The volume per atom of LiTaNbAgO6 (R3) depends on the strain along [1-100] under uniaxial stress. We look for the setting that gives 11.57 Å³, within 0.01 Å³. Each run uses PET-MAD-S 1.6 in UPET. The runs exist for -1, 0, +1 and +2 %, and for no other settings.

The first run, at 0 %, gives 11.52 Å³. Physics points the way here: stretching a crystal usually gives it more volume. With the value too low, we pick +2 %. The result is 11.63 Å³.

We draw a straight line through the last two results. It hits the target near +0.9 %. We run at +1 %, the closest setting, and get 11.57 Å³. This is close enough. We end the search here.